Screening crystals of three elements by entropy at 298 K

Target: an entropy at 298 K of 49.5 J/(K·mol of atoms), within 1.0 J/(K·mol of atoms). Candidates: 12 crystals of three elements. Each is calculated in turn with PET-OMAD-S, using UPET 0.3.1. Each candidate's mean atomic mass, known in advance, is given below.

| candidate | mean atomic mass (u) |
|---|---|
| ZnHg2Te3 (I-4m2) | 141.56 |
| GaB2Sb3 (P3m1) | 76.10 |
| HfTi3N4 (Pm-3m) | 47.26 |
| ScRh3B (Pm-3m) | 72.90 |
| CaBe2As2 (P-3m1) | 41.59 |
| LaRh2Si2 (I4/mmm) | 80.18 |
| ScGaCu2 (Heusler) | 60.44 |
| ZnIn2Te4 (I-4) | 115.06 |
| InB3P4 (P-43m) | 33.89 |
| AlCuO2 (P6_3/mmc) | 30.63 |
| In2SbP (P-4m2) | 95.59 |
| Ba3PbF8 (Pm-3m) | 64.26 |

Since earlier results for crystals of three elements mostly pair a higher mean atomic mass with a higher entropy at 298 K, the search is guided by the mean atomic mass.

First candidate: ScRh3B, with 28.0 J/(K·mol of atoms). Too low, so next a crystal with a higher mean atomic mass: ZnHg2Te3, at 141.56 u. It gives 49.9 J/(K·mol of atoms). This crystal meets the target 49.5 J/(K·mol of atoms), and the search ends.